Search for the uniaxial strain along z that yields a target shortest interatomic distance in SrTiO3 (cubic perovskite)

This search addresses the uniaxial strain along z at which SrTiO3 (cubic perovskite) attains a shortest interatomic distance of 1.955 Å (tolerance 0.003 Å), using the unnamed plane-wave code at the PBE level. Runs could be performed at -3, -2.4, -1.8, -1.2, -0.6 and 0 % only.

The first run, at 0 %, gives 1.968 Å.

-1.2 % was tried next, because the value so far was too high and stretching a crystal usually moves its atoms apart. It gave 1.945 Å.

A straight line through the last two runs reaches the target at about -0.68 %. The nearest available setting, -0.6 %, gives 1.956 Å.

With this value, the target of 1.955 Å is reached within the tolerance after three runs, and the search was stopped.